Calculations with PET-MAD-S 1.6 in UPET 0.3.1 search 10 crystals that contain aluminium for a bulk modulus of 48 GPa, within 5 GPa, one candidate at a time. Previous calculations fix the mean nearest-neighbour distance of every candidate. The table below gathers these results.

| candidate | structure | mean nearest-neighbour distance (Å) |
|---|---|---|
| Mg2AlIn | P2/m | 3.0175 |
| Al3Ga2Sb2As3 | R3m | 2.5085 |
| AlIn4As3N2 | C2 | 2.2225 |
| ScAlGaN3 | I4mm | 2.0194 |
| AlGaSbAs | R3m | 2.5128 |
| Mg10Al3Tl | Cm | 2.8731 |
| Al2Ga3InN6 | P3m1 | 1.9365 |
| AlInCu2W4O16 | C2 | 1.8752 |
| Al2Ga2SbAs3 | C2 | 2.4857 |
| Al3Ga2InAs3P3 | Cm | 2.4026 |

For crystals that contain aluminium, earlier results link a larger mean nearest-neighbour distance to a lower bulk modulus in most cases, and the search relies on this link. First in line is AlInCu2W4O16, with a calculated bulk modulus of 129 GPa. Since the value is too high, the search moves to Al3Ga2InAs3P3, whose mean nearest-neighbour distance is larger at 2.4026 Å. Its result is 70 GPa. A linear estimate calls for a mean nearest-neighbour distance of about 2.5993 Å. The nearest candidate still untried is AlGaSbAs, at 2.5128 Å, and its result is 59 GPa. The value lies above the target, and Mg10Al3Tl, with a larger mean nearest-neighbour distance of 2.8731 Å, comes next. The calculation yields 46 GPa. This crystal is the one the search looks for, so the search ends.